For Sr2ZrTiO6 (I4/m), the density is to be brought to 5.553 g/cm³, within 0.009 g/cm³, by choosing the pressure. Calculations with PBEsol in Quantum ESPRESSO 7.5 at different settings settle the question. Calculations are available only at 0, 1.5, 3 and 6 GPa, so the answer has to be chosen from among these settings.

The first run, at 0 GPa, gives 5.374 g/cm³. The result up to now is too low. It is known that pressure raises the density, so the setting should be changed in that sense, and we therefore try 3 GPa, obtaining 5.468 g/cm³. On a straight line through the last two points, the target lies at about 5.7 GPa. The closest setting we can use is 6 GPa, and there the result is 5.558 g/cm³. Since this lies within the tolerance of the target value, we stop here, having made three runs in total.